We seek a crystal with a maximum atomic spin moment of 0.7 μB, within 0.1 μB, among 11 sheets that contain oxygen. Each candidate is calculated in turn with PBE+D3(BJ), using VASP 6.6.1.

Previous calculations have determined the density of states near the Fermi level of all candidates. The table gives these results.

| candidate | form | DOS within 0.2 eV of the Fermi level (states/eV per atom) |
|---|---|---|
| Mn2FeO6 | single layer | 0.546 |
| Mn3CrO8 | single layer | 0.331 |
| FeCoO4 | single layer | 0.585 |
| VBrClO | single layer | 0.343 |
| VBrO | 2 layers | 0.772 |
| V2CO2 | 2 layers | 0.769 |
| VMn3O8 | 2 layers | 0.291 |
| CoSO | 2 layers | 1.170 |
| CrCo3O8 | 2 layers | 0.760 |
| MnCo2O6 | single layer | 0.740 |
| VClO | single layer | 0.750 |

Among sheets that contain oxygen, a higher density of states near the Fermi level mostly goes with a smaller value of the maximum atomic spin moment, according to earlier results. The search uses this relation.

For the first candidate, Mn3CrO8, the maximum atomic spin moment is 2.8 μB.

The result is above the target. Moving to a higher density of states near the Fermi level leads to VBrO, whose density of states near the Fermi level is 0.772 states/eV per atom. The calculation gives 1.9 μB.

Since the result is too high, a candidate with a higher density of states near the Fermi level is chosen. CoSO has a density of states near the Fermi level of 1.170 states/eV per atom and gives 0.1 μB.

The search ends without a match. The results so far and the rule that guided the search put the density of states near the Fermi level of the wanted crystal between 0.772 states/eV per atom and 1.170 states/eV per atom. None of the untried candidates falls in that range. The closest result was that of CoSO, at 0.1 μB.